**The biaxial strain in the (100) plane that gives Bi4AsTe4Cl (C2/m) a chosen density**

This entry finds the biaxial strain in the (100) plane at which the density of Bi4AsTe4Cl (C2/m) reaches 7.94 g/cm³, within 0.01 g/cm³. Calculations with PBE+D3(BJ) in GPAW 26.7.0 supply each value. Runs are possible at -3, -2, -1 and 0 % only.

The search begins at 0 %, which yields 7.73 g/cm³.
So far the result is too low, and stretching a crystal usually lowers its density. The next run therefore uses −1 % and yields 7.80 g/cm³.
A straight line through the last two runs reaches the target at about −3.0 %. The nearest available setting is −3 %, and it gives 7.94 g/cm³.
The value falls within the tolerance of the target, which ends the search.